**Target surface energy in films that contain magnesium: a candidate search**

A surface energy of 1.08 J/m², with a tolerance of 0.06 J/m², is to be found among 12 films that contain magnesium. Each candidate is calculated separately with PBEsol in Quantum ESPRESSO. The following table lists the previously calculated mean nearest-neighbour distance of each candidate.

| candidate | crystal structure | film | mean nearest-neighbour distance (Å) |
|---|---|---|---|
| MgSiO3(001) | C2/c | 7.4 Å | 1.70 |
| Mg2MnB6(001) | C2/m | 6.1 Å | 1.87 |
| MgZnO2(11-20) | R-3m | 9.0 Å | 2.04 |
| Mg3P2(111) | Pn-3m | 10.4 Å | 2.53 |
| Mg2Ge3O8(100) | C2/m | 14.6 Å | 1.89 |
| Li2MgPb(0001) | P6_3/mmc | 4.3 Å | 2.77 |
| MgTiO3(0001) | R-3 | 13.9 Å | 1.89 |
| MgZnTe2(11-20) | R3m | 6.6 Å | 2.64 |
| MgSnO3(0001) | R-3 | 9.4 Å | 1.99 |
| MgZnCdO3(100) | Imm2 | 5.0 Å | 1.95 |
| MgCd4Te3Se2(100) | I-4m2 | 4.5 Å | 2.65 |
| MgGaAu2(10-10) | P6_3/mmc | 11.4 Å | 2.63 |

For films that contain magnesium, earlier results show that a larger mean nearest-neighbour distance mostly goes with a lower surface energy. This was used to guide the choice.

The search begins with MgSnO3(0001). Its surface energy comes out as 0.98 J/m². The value is too low. A candidate with a smaller mean nearest-neighbour distance, MgZnCdO3(100) at 1.95 Å, was calculated next and yields 1.10 J/m². This crystal is thus the one that was sought, found after two runs.